The task is to find the strain along [001] under uniaxial stress at which the volume per atom of CaF2 (fluorite) reaches 13.61 Å³, within 0.01 Å³. We answer this with PBE+D3(BJ) calculations in GPAW 26.7.0. The available settings are -1, -0.5, 0, +0.5 and +1 %. Nothing in between can be computed.

We start at 0 % and get 13.65 Å³. It helps to remember that stretching a crystal usually gives it more volume. Our value is too high, so −0.5 % is the next setting on the right side, and it gives 13.61 Å³. The run at −0.5 % gives 13.61 Å³, which is within tolerance. The search took two runs.